Dependence of the density of Ca (fcc) on share of Ca replaced by Ag

This section determines the share of Ca replaced by Ag at which the density of Ca (fcc) reaches 7.2 g/cm³, within 0.4 g/cm³, using r2SCAN calculations in VASP. Calculations are available only at the settings 0, 25, 50, 75 and 100 %.

Starting at 25 %, the calculation returns 2.9 g/cm³. To learn which way to move from a value below the target, a second calculation is carried out at 0 %. It gives 1.5 g/cm³. Because the previous step led away from the target, the setting is changed to 50 %, on the opposite side. The result is 4.9 g/cm³. Following a straight line through the two latest results leads to about 84 %. The nearest setting, 75 %, produces 7.3 g/cm³. This satisfies the tolerance, which concludes the search.